## Finding the biaxial strain in the (001) plane that gives GeO2 (rutile) a set band gap

Search over biaxial strain in the (001) plane for GeO2 (rutile): the band gap should come to 3.155 eV within 0.020 eV. Calculations: HSE03, VASP. Before the calculations, each structure was relaxed using PBEsol. Calculations can be done at -1.5, 0, +1.5 and +3 % only.

Run 1 at 0 % yields 3.311 eV. Too high. One run does not show which way to go, so a second run is made at +1.5 %: 3.160 eV. This meets the target within the tolerance, and no further runs are needed.